# A worked search: the defect formation energy of point defects in crystals that contain nitrogen

Which of 11 point defects in crystals that contain nitrogen had a defect formation energy of 11.2 eV, within 0.3 eV? To find out, we calculated the defect formation energy of one candidate at a time, using r2SCAN in VASP 6.6.1.

The outward shift of the neighbours of each candidate was already known from earlier calculations. We listed these values in the table below.

```
candidate  crystal structure                                             defect  mean outward shift of neighbours (Å)
SrN2                  I4/mmm                       Sr vacancy, cell of 23 atoms                                   0.0
GaAlN2                  P3m1         Ga vacancy (site 2 of 2), cell of 31 atoms                                   0.2
Nb2CN                   Imm2                        C vacancy, cell of 31 atoms                                   0.0
HfTaN2                 P-6m2                        N vacancy, cell of 35 atoms                                   0.0
Sc3AlN4                 P2/m          N vacancy (site 5 of 6), cell of 31 atoms                                   0.1
Mo2AlN              P6_3/mmc                Al-on-Mo antisite, cell of 32 atoms                                   0.0
Hf2CN                   P2/m         Hf vacancy (site 4 of 4), cell of 23 atoms                                   0.1
ScAlN2                   R3m                       Al vacancy, cell of 27 atoms                                   0.4
MgSiN2                 I-42d                       Si vacancy, cell of 31 atoms                                   0.3
Ga5In3N8                P3m1  In-on-Ga antisite (site 5 of 5), cell of 48 atoms                                   0.2
HfTaCN                   R3m                  C-on-N antisite, cell of 28 atoms                                   0.0
```

From earlier results we knew that, for point defects in crystals that contain nitrogen, the defect formation energy mostly rose with the outward shift of the neighbours. So when we needed a higher defect formation energy, we looked at candidates with a larger outward shift of the neighbours.

The search started with the Hf vacancy in Hf2CN. The calculation gave 6.0 eV.

Too low. We moved to a crystal with a larger outward shift of the neighbours and chose the Si vacancy in MgSiN2, at 0.3 Å. Its result was 11.2 eV.

The value lay within the tolerance, so this crystal was the one, and the search was complete after two runs.